# Choosing the biaxial strain in the (001) plane at which GaSb (zinc blende) attains a required phonon-limited electron mobility at 300 K normal to the strained plane

We want the biaxial strain in the (001) plane at which GaSb (zinc blende) has a phonon-limited electron mobility at 300 K normal to the strained plane of 1427.0 cm²/(V s), within 100.0 cm²/(V s). To find it, runs are made with PBEsol in Quantum ESPRESSO 7.5. The mobility also draws on other calculations: HSE06 bands from VASP, and GGA electron–phonon couplings from Quantum ESPRESSO. A run may be requested at -3.6, -2.4, -1.2 and 0 %, but not at any other setting.

At 0 %, the starting point, the result is 35275.8 cm²/(V s).
With the first setting already at the limit of the range and its result too high, every remaining candidate lies on one side. Next in line is −1.2 %, with a result of 14573.2 cm²/(V s).
Drawing a straight line through the last two results, we expect the target at about −2.0 %. The nearest setting we can use is −2.4 %. It gives 1779.9 cm²/(V s).
The last step helped but did not reach the target. The next run, further along at −3.6 %, gives 1412.5 cm²/(V s).
The value lies inside the tolerance, so the search finishes with four runs.
An interpolation between the runs puts the point of exactly 1427.0 cm²/(V s) at roughly −3.55 %.